Screening of crystals of space group P4/mmm for a target formation energy

From 12 crystals of space group P4/mmm, a crystal with a formation energy of -2.75 eV/atom, within 0.10 eV/atom, was sought. Each candidate was calculated individually with PBE in the unnamed plane-wave code. Previously calculated values of the mean nearest-neighbour distance for the candidates are summarised below.

```json
[
  {"candidate": "Na4Mg2CS2", "mean nearest-neighbour distance (Å)": 2.61},
  {"candidate": "Al2CoCu", "mean nearest-neighbour distance (Å)": 2.50},
  {"candidate": "Mg6Zn2BN", "mean nearest-neighbour distance (Å)": 2.36},
  {"candidate": "NdGdV2O6", "mean nearest-neighbour distance (Å)": 2.08},
  {"candidate": "ZrTi2Pb3O9", "mean nearest-neighbour distance (Å)": 2.15},
  {"candidate": "ZnFe2Co", "mean nearest-neighbour distance (Å)": 2.56},
  {"candidate": "Ba3Zr2HfO9", "mean nearest-neighbour distance (Å)": 2.28},
  {"candidate": "MgIn3", "mean nearest-neighbour distance (Å)": 3.23},
  {"candidate": "Al5Cu3Ru2", "mean nearest-neighbour distance (Å)": 2.57},
  {"candidate": "CaAg2IN", "mean nearest-neighbour distance (Å)": 2.51},
  {"candidate": "Li4Cd2CS2", "mean nearest-neighbour distance (Å)": 2.33},
  {"candidate": "BaLaCo2O6", "mean nearest-neighbour distance (Å)": 2.09}
]
```

Earlier results for crystals of space group P4/mmm had shown a tendency for those with a larger mean nearest-neighbour distance to have a higher formation energy as well, and the search made use of this. The first candidate was Na4Mg2CS2, for which the formation energy came out as -0.17 eV/atom. Since the value exceeded the target, the next candidate had a smaller mean nearest-neighbour distance. This was NdGdV2O6 (2.08 Å), which gave -2.78 eV/atom. This crystal met the requirement, and the search ended after two runs.